Which of 13 crystals of three elements has a mean nearest-neighbour distance of 2.0025 Å? A deviation of up to 0.0300 Å is accepted. The mean nearest-neighbour distance is computed with PBE in VASP, for one crystal after another.

The mean atomic mass of every candidate is already known and is listed below.

| candidate | structure | mean atomic mass (u) |
|---|---|---|
| Li2BC2 | I4/mmm | 9.74 |
| Zn3CdO4 | P-4m2 | 46.57 |
| ScInNi2 | Heusler | 69.29 |
| SnPbO3 | Amm2 | 74.78 |
| CoNi3Si8 | R-3m | 38.31 |
| ZnSnN2 | P-6m2 | 53.03 |
| Ni4SbAs3 | Pmm2 | 72.66 |
| HgPtSe2 | C2/m | 138.40 |
| CuAu2Sb2 | I4/mmm | 140.20 |
| AlIn3O6 | R3 | 46.74 |
| NiAgSn2 | P-3m1 | 101.00 |
| ZnSiN2 | R-3m | 30.37 |
| ZnPt6Sn | P4/mmm | 169.32 |

For crystals of three elements, earlier results show a trend. Where the mean atomic mass is higher, the mean nearest-neighbour distance is mostly larger. The choice of candidates follows this trend. The search begins with ZnPt6Sn, which gives a mean nearest-neighbour distance of 2.7929 Å. The target is lower than this result. The next choice is Ni4SbAs3, whose mean atomic mass is lower, at 72.66 u. It gives 2.4628 Å. Since the value is too high, the next crystal needs a lower mean atomic mass. ZnSiN2 has a mean atomic mass of 30.37 u. Its calculated value is 2.0028 Å. This is the crystal the search was looking for. It was found after three runs.